Setting the lattice parameter a of Mg3ZnO4 (Cmmm) by share of Mg replaced by Ge

Task: find the share of Mg replaced by Ge at which the lattice parameter a of Mg3ZnO4 (Cmmm) reaches 6.8329 Å, within 0.0400 Å. Calculations use MACE-MPA-0 in MACE. Runs are possible at 0, 33.3, 66.7 and 100 % only.

At 0 %, the first calculation gives 6.0363 Å.

Run one was made at an extreme setting and came out too low. That leaves settings on one side only. 66.7 % is next, with a result of 6.3840 Å.

The step was too small. Going further, to 100 %, gives 6.8280 Å.

This is within the tolerance. The search ends after three runs.